The task is to find a biaxial strain in the (001) plane for Cr3Si (Pm-3n). At that biaxial strain in the (001) plane, the volume per atom should be 11.25 Å³, within 0.03 Å³. Calculations with PBEsol in GPAW answer this. The settings at which a calculation may be performed are restricted to 0, +1, +2 and +3 %.

The first run is at 0 %. It gives 11.18 Å³. So far the result was too low. It is known that stretching a crystal usually gives it more volume. That pointed to +1 % as the next setting. The run gave 11.34 Å³. Result: no setting fits. The neighbours 0 % and +1 % straddle the target of 11.25 Å³. Both miss it by more than the tolerance. The closer value is 11.18 Å³, for 0 %. A straight line between the two results reaches the target at about +0.4 %.